We look for the pressure that brings the density of Cu7Rh (P-6m2) to 9.017 g/cm³, to within 0.030 g/cm³, calculating with r2SCAN in VASP 6.6.1. Only the settings 0, 2.5, 5, 7.5 and 10 GPa were available for the calculations.

The first run, at 0 GPa, gives 8.716 g/cm³. The value so far is too low. Since pressure raises the density, the next setting should lie on the side that corrects this, so we try 5 GPa, which gives 9.001 g/cm³. That is close enough to the target of 9.017 g/cm³, and the search stops after two runs.